Finding the biaxial strain in the (0001) plane for a set mean nearest-neighbour distance in Fe2Ni (P-3m1)

Runs with EAM in LAMMPS determine the biaxial strain in the (0001) plane at which Fe2Ni (P-3m1) has a mean nearest-neighbour distance of 2.31 Å, within 0.01 Å. Only the settings -3.6, -2.4, -1.2 and 0 % are available for this search.

The initial setting is 0 %, and the result is 2.39 Å.

So far the result is too high, and stretching a crystal usually moves its atoms apart. The next run therefore uses -2.4 % and yields 2.34 Å.

The last two runs, joined by a straight line, point to about -3.8 %. The search takes -3.6 %, the nearest available, and obtains 2.31 Å.

The value falls within the tolerance of the target, which ends the search.